Finding the biaxial strain in the (100) plane that gives MgZnO2 (P-4m2) a target minimum direct gap

Here we search for the biaxial strain in the (100) plane that brings the minimum direct gap of MgZnO2 (P-4m2) to 3.753 eV within 0.001 eV, using HSE06@PBE in GPAW. The crystal structures were relaxed beforehand with a different method, PBEsol. We can only run the calculation at the following settings: -1.6, -0.8, 0, +0.8 and +1.6 %.

The first run, at 0 %, gives 3.741 eV. The result falls short of the target. To see which way to go, we make a second run at +0.8 %, giving 3.669 eV. That moved us away from the target. The next run is at -0.8 %, on the other side, and gives 3.753 eV. Since this lies within the tolerance, we stop here.